The question is at what share of Li replaced by Mg the density of Li (bcc) reaches 0.78 g/cm³, to within 0.06 g/cm³. It is answered by calculations with PBEsol in VASP 6.6.1. Only 0, 12.5, 62.5, 87.5 and 100 % are on offer as run settings.

The first run, at 100 %, gives 1.80 g/cm³.

Value too high on the first run, at the limit of the range. With only one side left to try, 87.5 % is the obvious next step. It returns 1.68 g/cm³.

Right direction, too short a step. Moving on to 62.5 % gives 1.43 g/cm³.

That step helped but fell short, and the next run goes on to 12.5 %. Result: 0.76 g/cm³.

That is within the tolerance of the target, so the search stops here after four runs.